To find which of 13 crystals of space group Fm-3m reached a mean nearest-neighbour distance of 2.7959 Å, within 0.0300 Å, candidates were calculated singly with PET-OMat-S+D3(BJ) in UPET 0.3.1. Before the search, the mean atomic mass was on hand for all candidates:

| candidate | mean atomic mass (u) |
|---|---|
| BaSrTi2O6 | 41.67 |
| Cs2LaAgCl6 | 72.53 |
| K3SbCl6 | 45.18 |
| Sr6GeO8 | 48.42 |
| Cs2NaYCl6 | 59.04 |
| Cs2SnBr6 | 95.99 |
| Cs2CaZnBr6 | 85.07 |
| LuYAl2O6 | 41.38 |
| Cs2LiBiCl6 | 69.44 |
| K2GaAgF6 | 36.98 |
| Rb2NiF6 | 38.18 |
| Sr2ZrTiO6 | 41.03 |
| Rb2InAgCl6 | 60.63 |

Earlier results for crystals of space group Fm-3m showed that those with a higher mean atomic mass mostly had a larger mean nearest-neighbour distance, and this guided the choice. The search began with LuYAl2O6, which gave 1.9872 Å. The value was too low, pointing to a higher mean atomic mass. The next candidate, Cs2CaZnBr6 with 85.07 u, gave 2.9014 Å. The value was too high, pointing to a lower mean atomic mass. The next candidate, Cs2LaAgCl6 with 72.53 u, gave 2.9479 Å. Cs2LaAgCl6 went against the rule of thumb and moved the result away from the target. Other factors besides the mean atomic mass were at work, and the search continued. Since the value was above the target, Rb2InAgCl6 was tried next, with a lower mean atomic mass of 60.63 u. The result was 2.7770 Å. That was close enough to 2.7959 Å, so this crystal was the one the search had been looking for. It took four runs.